Selection by density within crystals of space group Pmm2

The aim of this search is to find which of 11 crystals of space group Pmm2 has a density of 5.062 g/cm³, within 0.300 g/cm³. The density is calculated for one candidate at a time with PET-MAD-S 1.6 in UPET 0.3.1.

The table below gives the known mean atomic mass for every candidate.

| candidate | mean atomic mass (u) |
|---|---|
| ScAuSn2O6 | 57.53 |
| Cu6SnPb | 88.40 |
| Ag3Au | 130.15 |
| CrTe3O12 | 39.17 |
| MgGeCS | 35.25 |
| Si3GeSnC3 | 38.95 |
| Zn2Cd4Te5Se | 108.11 |
| LaPt2GeSn | 144.08 |
| WMoN2 | 76.95 |
| Ga2In2AsP3 | 67.12 |
| Ti3NbSi2Ge2 | 54.74 |

The choice among the candidates draws on earlier results for crystals of space group Pmm2, in which those with a higher mean atomic mass mostly also have a higher density.

The first candidate is Zn2Cd4Te5Se, whose density comes out as 5.644 g/cm³. The result lies above the target. Accordingly, WMoN2 was selected, whose mean atomic mass of 76.95 u is lower. Its calculation yielded 12.656 g/cm³. The result for WMoN2 moved away from the target, contrary to the rule of thumb, which indicates that mean atomic mass is not the only factor. The search continues. Since the value exceeds the target, the next candidate was chosen with a lower mean atomic mass. This is MgGeCS, at 35.25 u, and the result was 3.487 g/cm³. From a linear estimate through the last two points, a mean atomic mass of about 42.41 u is expected to meet the target. CrTe3O12, with 39.17 u, lies closest, and it gave 4.916 g/cm³. As this agrees with the target of 5.062 g/cm³, the crystal in question is the one sought, found after four runs.